Finding the pressure that gives CaCo2SnO6 (R32) the wanted lattice parameter c

This memo describes a search for the pressure at which CaCo2SnO6 (R32) has a lattice parameter c of 11.9687 Å, within 0.0100 Å. Each run is a calculation with PBEsol in VASP. Runs are possible at 0, 3, 6 and 9 GPa and at no other setting.

Starting at 0 GPa, the calculation gives 12.2514 Å. The value so far is too high. Since pressure usually shortens the lattice parameters, the next run moves to 6 GPa, which gives 12.0576 Å. From the last two runs, a linear estimate places the target near 8.8 GPa. The run at 9 GPa, the nearest available setting, gives 11.9694 Å. This meets the tolerance, and no further runs are needed.

The following table gives each run in turn, in the same order as the calculations were done.

| pressure (GPa) | c (Å) |
|---|---|
| 0 | 12.2514 |
| 6 | 12.0576 |
| 9 | 11.9694 |